The aim here is to identify, among 8 crystals of space group R-3, a crystal whose minimum optical phonon frequency equals 125 cm⁻¹ within 3 cm⁻¹. Candidates are calculated one after another with EAM in LAMMPS 22 Jul 2025. The bulk modulus of each candidate is known from earlier calculations and is listed below.

| candidate | bulk modulus (GPa) |
|---|---|
| W6Mo | 302.8 |
| TaW6 | 291.6 |
| TaAl10Cu | 82.6 |
| Al6Ag | 89.0 |
| TiTa6 | 173.3 |
| Ta3Ni4 | 197.3 |
| WMo6 | 277.0 |
| Ag6Au | 104.6 |

In earlier results for crystals of space group R-3, the bulk modulus and the minimum optical phonon frequency mostly rise together, those with a higher bulk modulus having a higher minimum optical phonon frequency. This serves as a guide to the choice.

The first candidate is TiTa6, for which the minimum optical phonon frequency comes out as 76 cm⁻¹. Being too low, this value points to a crystal with a higher bulk modulus. W6Mo, with 302.8 GPa, is calculated next and gives 127 cm⁻¹. Accordingly, this is the crystal that was looked for, and no further candidates need be examined.